Which of 9 crystals of space group R3m has a maximum zone-centre phonon frequency without LO shift of 334.13 cm⁻¹, within 30.00 cm⁻¹? Candidates are calculated one at a time with PET-OMat-S in UPET 0.3.1. The following table gives the mean nearest-neighbour distance of every candidate. These values come from earlier calculations.

| candidate | mean nearest-neighbour distance (Å) |
|---|---|
| InCuSe2 | 2.5047 |
| In2SbAs | 2.7312 |
| Cr3PO7 | 1.7533 |
| ZrNbMoC2 | 2.2039 |
| ZnInAsTe | 2.5751 |
| EuCdTeS | 2.9238 |
| In5B2N7 | 1.9120 |
| HfVCN | 2.1616 |
| Y2Sc2InN5 | 2.3394 |

Earlier results for crystals of space group R3m show that those with a larger mean nearest-neighbour distance mostly have a lower maximum zone-centre phonon frequency without LO shift. This was used to guide the choice.

The first candidate is Y2Sc2InN5, with a maximum zone-centre phonon frequency without LO shift of 586.18 cm⁻¹. The value exceeds the target. Next is ZnInAsTe, whose mean nearest-neighbour distance is larger, at 2.5751 Å. The result is 213.17 cm⁻¹. From the last two results, a linear estimate gives roughly 2.4987 Å for the mean nearest-neighbour distance. The candidate left that comes nearest is InCuSe2 (2.5047 Å). It gives 217.97 cm⁻¹. Based on the results and the rule used to guide the search, the crystal sought should have a mean nearest-neighbour distance between 2.3394 Å and 2.5047 Å. None of the remaining candidates falls within these limits, so the search was stopped. The nearest value came from InCuSe2 (217.97 cm⁻¹).